The task is to find the pressure at which TiCoAs (half-Heusler) has a maximum zone-centre phonon frequency without LO shift of 287.54 cm⁻¹, to within 2.00 cm⁻¹. The maximum zone-centre phonon frequency without LO shift is calculated with PET-OMat-S in UPET 0.3.1. The available settings are 0, 2.5, 5 and 10 GPa, and no other values can be run.

At 0 GPa, the first calculation gives 274.12 cm⁻¹.
Next comes 2.5 GPa, which gives 283.68 cm⁻¹. It is chosen because the first run, made at the extreme setting, gave a value that was too low, so only settings on the opposite side are left to try.
Since the last step helped but fell short, the next run goes further, to 5 GPa, and gives 292.00 cm⁻¹.
Since 2.5 GPa and 5 GPa are neighbouring settings whose results enclose the target of 287.54 cm⁻¹, and neither result falls within the tolerance, no available setting meets the target. We report 2.5 GPa, which comes closest with 283.68 cm⁻¹. A straight line between the two results puts the target at about 3.7 GPa.